The volume per atom of ScVGe4 (F222) depends on the biaxial strain in the (010) plane. We look for the setting that gives 16.685 Å³, within 0.030 Å³. Each run uses PBE in VASP. The runs exist for -1, -0.5, 0, +0.5 and +1 %, and for no other settings.

We begin with -0.5 %. This gives 16.415 Å³. Here stretching a crystal usually gives it more volume. Our result is too low, so 0 % is the sensible next step. It yields 16.551 Å³. The last two runs give a linear estimate of about +0.49 %. We choose +0.5 %, the closest setting, and find 16.690 Å³. That is close enough to 16.685 Å³, and we stop here after three runs.